At which biaxial strain in the (0001) plane does the density of ZrSiC2 (P3m1) reach 4.57 g/cm³, within 0.01 g/cm³? Calculations with MACE-MPA-0 in MACE 0.3.16 are used to answer this question. Calculations are available only at the following settings: -4.5, -3, -1.5 and 0 %.

An initial run is made at 0 %, and it gives 4.43 g/cm³.

It is well established that stretching a crystal usually lowers its density. As the current result was too low, the setting −3 % was the sensible next choice, and it returned 4.57 g/cm³.

That is close enough to the target of 4.57 g/cm³, so the search stops after two runs.